I searched 14 crystals of three elements for one with a transverse speed of sound of 2.49 km/s, allowing 0.20 km/s either way. The transverse speed of sound of each candidate came from a separate PET-OMat-S calculation in UPET 0.3.1. Earlier calculations give the mean nearest-neighbour distance for every candidate, listed here:

```
candidate	mean nearest-neighbour distance (Å)
BeCd2Te3 (P3m1)	2.66
Co5PtSi3 (Amm2)	2.27
MnFe2Ni3 (C2/m)	2.49
RbFeTe2 (C2/c)	2.84
Ag3PbP7 (P2_1/m)	2.33
InCo3O6 (R3)	1.93
Sn4Se3S5 (R3m)	2.64
Al5B2N7 (R3m)	1.75
Cd5PbS6 (C2/m)	2.71
In4BSb5 (R3m)	2.70
HfW5N6 (P-6m2)	2.18
Si2GeC3 (P6_3mc)	1.90
GaInAs2 (P-4m2)	2.56
Al3CoAg (P3m1)	2.50
```

A helpful pattern from earlier work on crystals of three elements is that those with a larger mean nearest-neighbour distance mostly have a lower transverse speed of sound. We can use that to decide which candidate to try.

I started with MnFe2Ni3, which gives 2.90 km/s. Too high, so the next choice is a crystal whose mean nearest-neighbour distance is larger. That is GaInAs2, at 2.56 Å, and it comes out at 2.36 km/s. That is close enough to 2.49 km/s, so the search stops with this crystal.